# Among crystals of space group P2_1/m that contain oxygen: a crystal with a specified band gap

Among 8 crystals of space group P2_1/m that contain oxygen, the task is to find a crystal whose band gap is 0.430 eV to within 0.100 eV. The band gap is calculated with LDA, in Quantum ESPRESSO, candidate by candidate. The crystal structures had been relaxed beforehand with PBE+D3(BJ). Listed below is the mean atomic mass of each candidate, known beforehand.

```
candidate,mean atomic mass (u)
In4O3,72.5
RbHO,34.2
CdSnO2,65.8
Al4O3,22.3
SbAsO4,43.4
LiHO,8.0
Nb2O5,38.0
NaHO,13.3
```

Among crystals of space group P2_1/m that contain oxygen, a higher mean atomic mass has mostly gone with a smaller band gap in earlier results. The choice follows this.

1. The first candidate is SbAsO4, with a band gap of 3.045 eV.
2. The last result is too high, so a crystal with a higher mean atomic mass comes next: In4O3, at 72.5 u. It gives 0.000 eV.
3. Drawing a straight line through the last two points gives a mean atomic mass of roughly 68.4 u. Nearest among the rest is CdSnO2 (65.8 u), yielding 0.452 eV.

That matches the target of 0.430 eV within the tolerance, so this is the crystal looked for, found after three runs.